At which strain along [001] under uniaxial stress does the volume per atom of VSi (Amm2) reach 12.848 Å³, within 0.004 Å³? This is answered here by calculations with PBEsol in Quantum ESPRESSO. For reference, the available settings are -1, -0.5, 0, +0.5 and +1 %, and no others.

The search starts at 0 %, with a result of 12.813 Å³. A value that is too low calls for a change of setting, and stretching a crystal usually gives it more volume. The next choice is +0.5 %, with a result of 12.830 Å³.

The last two points define a straight line that meets the target at about +1.03 %. At +1 %, the closest available setting, the value is 12.849 Å³. With this, the target of 12.848 Å³ is reached within the tolerance, and no further runs are needed.